To determine which of 11 crystals of space group C2/m has a bulk modulus of 285.25 GPa (tolerance 10.00 GPa), successive MACE-MPA-0 calculations were performed in MACE 0.3.16, one candidate at a time.

The table below gives the volume per atom of every candidate as known from previous calculations.

| candidate | volume per atom (Å³) |
|---|---|
| CsRbCa2Y2Te6 | 40.71 |
| Bi4SbBrO4 | 20.51 |
| Al4GeO8 | 10.21 |
| Ta2Nb3C5 | 11.34 |
| YScIn2N4 | 13.09 |
| Ca2PtRhO6 | 11.66 |
| BaMg2Hg3O6 | 16.87 |
| Ni2AsP | 13.51 |
| SrCaCd4Sb4 | 30.57 |
| ZrHf5C6 | 12.68 |
| Zr4ZnPt | 20.17 |

In previous work on crystals of space group C2/m, crystals with a larger volume per atom were found for the most part to have a lower bulk modulus. This observation informed the order in which candidates were examined.

The search started with SrCaCd4Sb4, yielding 38.63 GPa.

Since the value was too low, Ta2Nb3C5 was calculated next, its volume per atom of 11.34 Å³ being smaller. The result was 353.91 GPa.

Linear estimation from the two most recent results points to a volume per atom of about 15.53 Å³. Among the remaining crystals, BaMg2Hg3O6, with 16.87 Å³, is closest and gave 68.12 GPa.

A linear estimate based on the two latest results puts the target near a volume per atom of 12.67 Å³. The nearest remaining candidate is ZrHf5C6, with 12.68 Å³, which yielded 283.78 GPa.

This crystal thus satisfies the target of 285.25 GPa and concludes the search.